Screening crystals that contain niobium for a target Young's modulus

Which of 13 crystals that contain niobium reaches a Young's modulus of 242 GPa, within 5 GPa? To answer this, I computed the Young's modulus of one candidate at a time with MACE-MPA-0 in MACE.

The following table gives the previously calculated volume per atom for each candidate.

| candidate | volume per atom (Å³) |
|---|---|
| Nb6AlIn (Pm-3) | 18.307 |
| Nb3Co3Ni5 (Cm) | 12.656 |
| Zr2NbW3N6 (P3m1) | 11.222 |
| ZrTiNbN3 (Imm2) | 10.992 |
| ZrNb2VN4 (P3m1) | 10.678 |
| Sc2NbO5 (Cmc2_1) | 13.429 |
| Ba2NbAlO6 (Fm-3m) | 13.053 |
| LuHf2NbO8 (Cmm2) | 12.898 |
| La2NbCoS6 (P4/mmm) | 20.426 |
| HfNb3O8 (Imm2) | 12.434 |
| Ba2YNbO6 (P4/mmm) | 15.877 |
| Ta3Nb3Ga2 (Pmm2) | 17.140 |
| TaNb5N6 (P3m1) | 12.899 |

Within crystals that contain niobium, earlier calculations show that the Young's modulus mostly moves against the volume per atom, such that a larger volume per atom means a lower Young's modulus. The search followed this trend. My first calculation was for LuHf2NbO8, giving 232 GPa. The result lies below the target, which calls for a smaller volume per atom. I took HfNb3O8, at 12.434 Å³, and its calculation gave 206 GPa. The result for HfNb3O8 moved away from the target, contrary to the rule of thumb, so the volume per atom is evidently not all that matters. I continued the search nonetheless. Since the result is below the target, the next candidate was Zr2NbW3N6, with a smaller volume per atom of 11.222 Å³. This gave 133 GPa. The calculation for Zr2NbW3N6 departs from the rule of thumb, moving away from the target. Other factors besides the volume per atom evidently play a role. I proceeded with the search. With the result too low, I selected ZrNb2VN4, which has a smaller volume per atom of 10.678 Å³. It yielded 397 GPa. Since the result is above the target, the next candidate was ZrTiNbN3, with a larger volume per atom of 10.992 Å³. This gave 243 GPa. At 243 GPa, the 242 GPa target is met by ZrTiNbN3. In all, the search required five runs.